## Finding the biaxial strain in the (001) plane at which Ga4SbAs3 (Cm) reaches a target mean nearest-neighbour distance

We want the biaxial strain in the (001) plane at which Ga4SbAs3 (Cm) has a mean nearest-neighbour distance of 2.520 Å. A tolerance of 0.001 Å is allowed. The runs use PET-OMat-S in UPET 0.3.1. The setting is limited to a fixed set. It can take 0, +0.5, +1 and +1.5 %, and nothing in between.

The first run is at 0 %. It gives 2.509 Å. The current result is too low. We know that stretching a crystal usually moves its atoms apart. So we move to +1 %. The result there is 2.521 Å. This is within the tolerance. The search ends after two runs. An exact value of 2.520 Å would need about +0.917 %, by interpolation between the runs.